## Looking through crystals of space group Cc to match a required formation energy

The question was which of 9 crystals of space group Cc would reach a formation energy of -0.41 eV/atom, to within 0.03 eV/atom. To answer it, the formation energy was calculated for one candidate after another with PBEsol, using VASP. The following table lists the candidates with their mean atomic mass, which did not need to be calculated.

```
candidate  mean atomic mass (u)
Ag2GeTe3                    112
ZrSnSe2S2                    72
Ag2SnTe3                    120
AlGaS3                       39
Ag2PbTe3                    134
ScSbSe3                      81
InCdAgSe3                    95
RbCdH2I3O                    75
GaAgTeSe                     96
```

For crystals of space group Cc, earlier results had shown that a higher mean atomic mass mostly went with a higher formation energy. The next candidate was chosen with this in mind.

1. I started with Ag2SnTe3, which gave -0.08 eV/atom.
2. Because the result was too high, the search turned to a lower mean atomic mass. GaAgTeSe, with a mean atomic mass of 96 u, gave -0.31 eV/atom.
3. A linear estimate based on the last two results gave a mean atomic mass of about 86 u. The closest remaining candidate, ScSbSe3 at 81 u, gave -0.84 eV/atom.
4. A linear estimate from the last two results placed the target at a mean atomic mass of about 93 u. The nearest candidate left was InCdAgSe3 (95 u), which gave -0.42 eV/atom.

This crystal was therefore the one sought, found after four runs.